# Search over biaxial strain in the (0001) plane for a wanted band gap of Li2TaNbO6 (R3)

For Li2TaNbO6 (R3), the biaxial strain in the (0001) plane was sought at which the band gap equalled 3.533 eV to within 0.004 eV. The runs used PBE in Quantum ESPRESSO. The set of settings at which runs could be made was restricted to 0, +1.2, +2.4 and +3.6 %.

A first calculation was made at +1.2 %. The result was 3.506 eV. Being too low, the first result alone did not indicate which way to move. A second run at 0 % gave 3.533 eV. The tolerance was met at this point, and the search ended.